At which pressure does the band gap of LuAl2BiO6 (P4/mmm) reach 2.890 eV? A deviation of 0.010 eV is allowed. The runs use PBE in VASP. The settings at which a calculation may be performed are restricted to 0, 2.5, 5, 7.5 and 10 GPa.

At 0 GPa, the first run yields 2.789 eV. The first value was too low. It came from a setting at the end of the range. Every other setting lies on the same side. We try 5 GPa and get 2.917 eV. The target lies between the results at 0 GPa and 5 GPa. So the next run is at 2.5 GPa, between them. It gives 2.854 eV. Result: no setting fits. The neighbours 2.5 GPa and 5 GPa straddle the target of 2.890 eV. Both miss it by more than the tolerance. The closer value is 2.917 eV, for 5 GPa. A straight line between the two results reaches the target at about 3.9 GPa.